The goal is a density of 9.425 g/cm³, within 0.004 g/cm³, for Co2Pd2SiGe (P3m1). The setting to adjust is the strain along [0001] under uniaxial stress, and each run uses PBEsol in GPAW. For this exercise, the available settings are limited to -2.25, -1.5, -0.75 and 0 %.

A first calculation at 0 % yields 9.363 g/cm³.

So far the result is too low, and it is known that stretching a crystal usually lowers its density. The search therefore continues with -0.75 % and obtains 9.392 g/cm³.

Drawing a straight line through the last two results gives an estimate of about -1.60 %. We run at -1.5 %, the nearest available setting, and get 9.422 g/cm³.

That is close enough to 9.425 g/cm³: -1.5 % gives 9.422 g/cm³, and three runs were needed.